The aim was to find the share of Rb replaced by Cs at which the entropy at 298 K of RbBr (rock salt) reached 57.81 J/(K·mol of atoms), within 0.20 J/(K·mol of atoms). This was answered with PBEsol calculations in Quantum ESPRESSO 7.5. Runs were possible only at the following settings: 0, 25, 50, 75 and 100 %.

At 100 %, the first run gave 58.50 J/(K·mol of atoms).
After the first run at an extreme setting gave a value that was too high, the search was limited to settings on one side. The result for 75 % was 57.93 J/(K·mol of atoms).
The result fell within the tolerance, and no further runs were needed.